We look for the share of Al replaced by In that gives AlSb (zinc blende) a mean nearest-neighbour distance of 2.699 Å, within 0.007 Å. Each run is an LDA calculation in GPAW. Runs were possible at a fixed set of settings only. These were 0, 25, 50, 75 and 100 %.

The search begins at 100 %, with a result of 2.783 Å. The first run sat at one end of the range of settings, and its value was too high. That leaves only settings on one side. The next run uses 75 %. It gives 2.702 Å. This is close enough to the target of 2.699 Å. The search stops after two runs.